Which of the films that contain iron has the wanted net spin moment per atom

Which of 11 films that contain iron has a net spin moment per atom of 2.24 μB, within 0.06 μB? The net spin moment per atom is calculated with PBEsol in Quantum ESPRESSO, one candidate at a time. We start from earlier calculations of the density of states near the Fermi level. The table gives it for every candidate.

```
candidate       crystal structure                     film  DOS within 0.2 eV of the Fermi level (states/eV per atom)
AlFe4Si2(001)                   –  10 Å, Si at the surface                                                        0.6
Fe2CoPd(001)                 Cmcm                    6.1 Å                                                        1.0
MnFeNi2(100)                I-4m2                    3.5 Å                                                        1.2
Fe2CoAu(110)                 Pmmm                    4.3 Å                                                        1.1
V2AlFe3(101)                    –  11 Å, Fe at the surface                                                        0.7
Al5Fe2Ni7(110)                  –  14 Å, Fe at the surface                                                        0.6
Fe3Ni2Pt(100)                Pmma                    3.6 Å                                                        1.0
Fe3Pt(111)             Cu3Au type                    6.4 Å                                                        1.3
Fe3Ge(111)             Cu3Au type                    8.3 Å                                                        0.7
FePt(11-20)                  R-3m                    4.0 Å                                                        1.3
FeNi3(100)                   Pmmn                    4.0 Å                                                        1.3
```

Earlier work on films that contain iron links density of states near the Fermi level to net spin moment per atom. A higher density of states near the Fermi level mostly comes with a larger net spin moment per atom. The choice of candidates follows this.

For the first candidate, MnFeNi2(100), the net spin moment per atom is 2.10 μB.

Too low. Next comes Fe3Pt(111), whose density of states near the Fermi level is higher at 1.3 states/eV per atom. Its result is 2.24 μB.

Its result meets the target of 2.24 μB. This crystal is the answer.